To find the share of Y replaced by Sc at which Y2Si2O7 (C2/m) has a lattice parameter c of 4.720 Å (within 0.001 Å), I ran HSE06 calculations in the unnamed plane-wave code. The set of possible settings is fixed: 0, 10, 16.67 and 25 %.

Starting at 10 %, the result is 4.728 Å. That is too high, and one run does not show which way to go, so the second run is at 0 %. It gives 4.737 Å. A straight line through the last two runs reaches the target at about 18.9 %. The nearest available setting is 16.67 %, which gives 4.720 Å. That meets the target within the tolerance, and the search ends there.